Sought is the crystal among 12 crystals of space group I-4m2 that contain arsenic with a longitudinal speed of sound of 3.969 km/s, within 0.080 km/s. The longitudinal speed of sound is calculated one candidate at a time with LDA in GPAW 26.7.0.

For each candidate, the mean nearest-neighbour distance from previous calculations is shown in the table below.

```
candidate   mean nearest-neighbour distance (Å)
Al2InAs2P                                 2.437
AlIn2AsP2                                 2.462
In3SbAs2                                  2.648
GaB2SbAs2                                 2.195
Al3SbAs2                                  2.487
Al2BAs2P                                  2.241
Al3Sb2As                                  2.555
Al2GaAs2P                                 2.402
Al2GaSbAs2                                2.485
AlGa2AsP2                                 2.372
In2BAsP2                                  2.311
GaIn2SbAs2                                2.574
```

Earlier results for crystals of space group I-4m2 that contain arsenic show that those with a larger mean nearest-neighbour distance mostly have a lower longitudinal speed of sound. This is used to guide the choice of candidates.

1. A longitudinal speed of sound of 5.136 km/s is obtained for AlIn2AsP2, the first candidate.
2. Since the value is too high, In3SbAs2 is calculated next for its larger mean nearest-neighbour distance of 2.648 Å. The result is 3.931 km/s.

This matches 3.969 km/s within the tolerance, so the search is concluded with this crystal.